Matching a given band gap among crystals that contain aluminium

This section searches 10 crystals that contain aluminium for one whose band gap is 1.7 eV, within 0.1 eV. Each candidate is calculated separately with PBE in FLEUR. These calculations used structures relaxed in advance with r2SCAN. The mean atomic mass of each candidate is already known and is listed below.

| candidate | structure | mean atomic mass (u) |
|---|---|---|
| AlIr | R-3m | 109.6 |
| AlGaBN3 | P3m1 | 24.9 |
| HfNb3Al2C2 | P3m1 | 66.9 |
| YAlBN3 | P3m1 | 28.1 |
| AlIn2AsP2 | P3m1 | 65.6 |
| Al2O3 | C2/m | 20.4 |
| BaZrAl2O6 | I-42m | 37.9 |
| TaAl5 | P6_322 | 52.6 |
| Sc2AlIn3N6 | P2/m | 45.4 |
| Al6Cu5Ir | Pmmm | 56.0 |

Previous results for crystals that contain aluminium show mean atomic mass and band gap varying in opposite directions in most cases, those with a higher mean atomic mass having a smaller band gap. This was used to direct the search. Starting with Sc2AlIn3N6, the calculated value is 0.9 eV. The result lies below the target, so YAlBN3, whose mean atomic mass is lower at 28.1 u, is calculated next. It yields 1.6 eV. Its value lies within the tolerance, and it is thus the crystal sought.